This search covers 11 crystals of space group R-3m. The target is a volume per atom of 9.708 Å³, within 0.600 Å³, calculated with MACE-MPA-0 in MACE for one candidate at a time. Each candidate's mean atomic mass is known beforehand and given in the table.

| candidate | mean atomic mass (u) |
|---|---|
| Hf3NbC4 | 85 |
| Nb4WC5 | 62 |
| ScNbO2 | 42 |
| Si3Ge3N8 | 30 |
| Ga3AlN4 | 37 |
| CrPdO2 | 48 |
| MnS | 43 |
| NaSn2As2 | 82 |
| Ti2SiC | 34 |
| NbSn3S8 | 59 |
| ZrTiN2 | 42 |

Among crystals of space group R-3m, a higher mean atomic mass has in earlier results mostly gone with a larger volume per atom. The search makes use of this.

First, ScNbO2 is calculated, giving 11.317 Å³. As the value is above the target, Ga3AlN4 is tried next, having a lower mean atomic mass (37 u). It yields 9.374 Å³. The crystal therefore meets the requirement, and the search stops after two runs.